### Setting the mean nearest-neighbour distance of CaCeFe2O6 (R32) through the pressure

The goal is a mean nearest-neighbour distance of 1.9666 Å for CaCeFe2O6 (R32), within 0.0010 Å. We look for the pressure that gives it. The runs use PBEsol in GPAW. The catch is that runs exist for 0, 2, 4 and 8 GPa and for nothing in between.

We start at 0 GPa. The result is 1.9936 Å. Right now we are too high. From physics, pressure usually brings the atoms closer together. So the next run should use 4 GPa. That run gives 1.9798 Å.

Draw a straight line through the last two runs. It hits the target at about 7.8 GPa. The nearest setting we can use is 8 GPa, and it gives 1.9662 Å. That is close enough to the target. The search took three runs.